For Ag (fcc), the question was at which share of Ag replaced by Au its transverse speed of sound would equal 1.534 km/s, within 0.030 km/s. It was answered with PBEsol calculations run in VASP. Runs were possible only at 0, 25, 50, 75 and 100 %.

The first calculation was done at 100 % and gave 1.123 km/s.

Starting from an extreme setting gave a value that was too low. With every remaining setting on one side, 75 % was tried next, and the result was 1.328 km/s.

The straight line through the two latest points met the target at about 50 %. At 50 %, the nearest available setting, the result was 1.522 km/s.

That value was close enough to 1.534 km/s, and the search stopped there, having taken three runs.